**Finding the pressure that gives TaNbSi2 (R-3m) a chosen mean nearest-neighbour distance**

This search looks for the pressure that gives TaNbSi2 (R-3m) a mean nearest-neighbour distance of 2.534 Å, to within 0.003 Å. Each run is a SevenNet-0 calculation in SevenNet. Calculations are available only at 0, 4, 8 and 12 GPa.

At 12 GPa, the first result is 2.495 Å. The result so far was too low. Since pressure usually brings the atoms closer together, the next run used 8 GPa. It gave 2.512 Å. The last two runs define a straight line. It meets the target at about 2.8 GPa. The next run is at 4 GPa, the nearest setting. The result is 2.534 Å. This is within the tolerance, and the search ended.

The runs are collected in the table below. They are listed in the order in which they were carried out.

```
pressure (GPa),mean nearest-neighbour distance (Å)
12,2.495
8,2.512
4,2.534
```